### Screening crystals of space group P1 by band gap

A band gap of 0.658 eV is wanted, within 0.100 eV. The candidates are 12 crystals of space group P1. Each is calculated in turn, with WC in GPAW. For the structures, an earlier relaxation with r2SCAN was used.

The mean atomic mass of each candidate is available beforehand. It is shown here.

```
candidate      mean atomic mass (u)
AlGa5Sb2As4                   76.57
Si2GeSnO8                     31.29
Cs4Te3Se3                    115.14
Si3Ge2Sn2PbC4                 60.18
Mg4Si3GeN8                    22.89
PbBiSbS3O3                    75.79
CuInS2                        60.62
Si3GeN4O2                     24.49
Sc2TaNbO8                     40.98
Zn4Si3GeN8                    33.15
SiGe3N4O2                     33.40
CdAg2HgAs2S6                  72.58
```

Earlier results for crystals of space group P1 show that those with a higher mean atomic mass mostly have a smaller band gap. This is used to guide the choice. A first calculation is made for Sc2TaNbO8. It gives 3.069 eV. The result is too high. A higher mean atomic mass is therefore sought. AlGa5Sb2As4 is chosen (76.57 u), and it gives 0.230 eV. By a linear estimate, a mean atomic mass of about 71.20 u is needed. The closest remaining candidate is CdAg2HgAs2S6 (72.58 u). The result is 1.296 eV. Too high a value is found. Next comes PbBiSbS3O3, whose mean atomic mass is higher, at 75.79 u. The result is 0.609 eV. This crystal meets the requirement. The search is finished after four runs.